This protocol describes a search for the biaxial strain in the (0001) plane at which the mean nearest-neighbour distance of AlGaIn2O6 (R3) equals 1.9697 Å within 0.0010 Å. All runs use SevenNet-0 in SevenNet 0.13.0. For this question, only the settings -3, -2, -1 and 0 % are open to us in the runs.

At -3 %, the first calculation gives 1.9478 Å.

Known from physics: stretching a crystal usually moves its atoms apart. With the current value too low, the search moves to -2 % and obtains 1.9549 Å.

A straight line through the last two runs reaches the target at about +0.1 %. The nearest available setting is 0 %, which gives 1.9703 Å.

The target is reached within the tolerance after three runs, and the search is complete.

The table below lists every run described above, in the order in which it was made.

| strain (%) | mean nearest-neighbour distance (Å) |
|---|---|
| -3 | 1.9478 |
| -2 | 1.9549 |
| 0 | 1.9703 |